## Finding the biaxial strain in the (001) plane that gives Y2Mg3As4 (P-43m) the wanted volume per atom

Goal: find the biaxial strain in the (001) plane that brings the volume per atom of Y2Mg3As4 (P-43m) to 29.1 Å³, give or take 0.1 Å³. Method: PBE, code: VASP. Calculations can be done at -0.75, 0, +0.75 and +1.5 %, and at no other setting.

The first run, at 0 %, gives 29.4 Å³. Our last value was too high, and since stretching a crystal usually gives it more volume, we know where to look next. The run at -0.75 % gives 29.1 Å³. This is close enough to the target of 29.1 Å³, and the search stops after two runs.